Here the task is to find the biaxial strain in the (100) plane that brings the density of GeSnSb4Te8 (C2/m) to 6.48 g/cm³, with a tolerance of 0.01 g/cm³. The runs are done with PBE in GPAW. For this question I work with the settings -2.4, -1.6, -0.8 and 0 % only, because those are the ones at which a run can be done.

My first calculation is at −2.4 %. It gives 6.63 g/cm³. The value so far is too high. Since stretching a crystal usually lowers its density, I move to −0.8 %, which gives 6.53 g/cm³. If the value changed linearly, the target would be reached at about 0.00 %. The closest available setting is 0 %. It gives 6.48 g/cm³. This is close enough to the target of 6.48 g/cm³, and the search ends after three runs.